Problem: 13 crystals that contain germanium are candidates for a density of states near the Fermi level of 0.20 states/eV per atom, within 0.03 states/eV per atom. We calculate them one by one with PBE in VASP 6.6.1.

Below, volume per atom for each candidate, taken from earlier calculations.

| candidate | structure | volume per atom (Å³) |
|---|---|---|
| Ge5SnPb4 | I-4m2 | 32.8 |
| SiGe3Pb2 | Cm | 29.0 |
| VGaGeC | R3m | 15.6 |
| Pt2SiGe | Pmn2_1 | 16.1 |
| PdIrGe | P4/nmm | 16.1 |
| Co2NiSiGe | P-6m2 | 12.4 |
| Ge2Sn5C | Pm | 27.9 |
| GeSn2Pb3 | Imm2 | 37.9 |
| MoGeCS | P-6m2 | 13.2 |
| PrMn2Ge2C | P4/mmm | 14.4 |
| La2InAu2Ge | P3m1 | 25.5 |
| Y2MgGeS6 | P-6m2 | 23.7 |
| PtGe | P2_13 | 16.8 |

Use the trend found earlier for crystals that contain germanium: a larger volume per atom mostly means a lower density of states near the Fermi level.

We start with La2InAu2Ge: 0.66 states/eV per atom. Too high, so the next pick has a larger volume per atom: Ge5SnPb4, 32.8 Å³, giving 0.19 states/eV per atom. Its value matches 0.20 states/eV per atom within the tolerance, so this is the crystal looked for.